In this example we search for a value of the share of Al replaced by Ga. At that value, the lattice parameter b of AlCdSbTe (R3m) should be 4.4497 Å, give or take 0.0006 Å. We use HSE06 in the unnamed code for every run. Keep in mind that only a few settings are available. They are 0, 33.3, 66.7 and 100 %.

First we try 66.7 %. We obtain 4.4533 Å. The result is above the target. We do not yet know the direction to move. We try 100 % and get 4.4496 Å. This is within the tolerance. So the search stops here.